At which biaxial strain in its plane does the work function of Cu2Sb2Se5 (single layer) reach 5.064 eV, within 0.010 eV? Calculations with PBE in GPAW answer this. The possible settings are -2, -1, 0, +1 and +2 %. Values between them were not calculated.

A first calculation at -2 % yields 4.862 eV.

A result that is too low at an extreme setting leaves settings on one side only. The search therefore continued with 0 %. This run gave 4.979 eV.

The last two runs define a straight line. It meets the target at about +1.5 %. The next run is at +1 %, the nearest setting. The result is 5.034 eV.

A straight line through the last two runs reaches the target at about +1.5 %. The nearest available setting is +2 %. It gives 5.087 eV.

No available setting met the tolerance. The target of 5.064 eV lies between the results for +1 % and +2 %, but neither is close enough. The closer result came from +2 %, with 5.087 eV. A straight line between the two results reaches 5.064 eV at about +1.6 %.